Target: a mean nearest-neighbour distance of 2.37 Å for Al2AsP (R3m), to within 0.01 Å. Variable: biaxial strain in the (11-20) plane. Calculations: PBE+D3(BJ), GPAW. Calculations are available only at -3.6, -2.4, -1.2 and 0 %.

At 0 %, the calculation yields 2.39 Å. The result is too high. The next setting, -2.4 %, was taken on the side indicated by the fact that stretching a crystal usually moves its atoms apart. It gave 2.35 Å.

A straight line through the last two results puts the target near -1.2 %. At -1.2 %, the nearest setting available, the value is 2.37 Å. This is within the tolerance of the target, and the search ends.